# ScFeRh (Imma): finding the share of Fe replaced by Co that gives a wanted net spin moment per atom

We looked for the share of Fe replaced by Co at which the net spin moment per atom of ScFeRh (Imma) comes to 0.68 μB, allowing a tolerance of 0.02 μB. Each run used LDA in SIESTA 5.4.2. Be aware that the structures were not relaxed with the same method. The relaxation was done earlier with PBE. Calculations are available only at the following settings: 0, 25, 50, 75 and 100 %.

The search begins at 100 %, which gives 0.07 μB.

The first run sat at one end of the available settings and its value came out too low. That leaves only the settings on one side, so the next run uses 75 %, which gives 0.29 μB.

A straight-line estimate through the last two runs lands at about 31 %. Since 25 % is the nearest available setting, that was run next, giving 0.62 μB.

Still short of the target, though in the right direction. A run further along, at 0 %, yields 0.68 μB.

This is within the tolerance of the target, so the search stops here after four runs.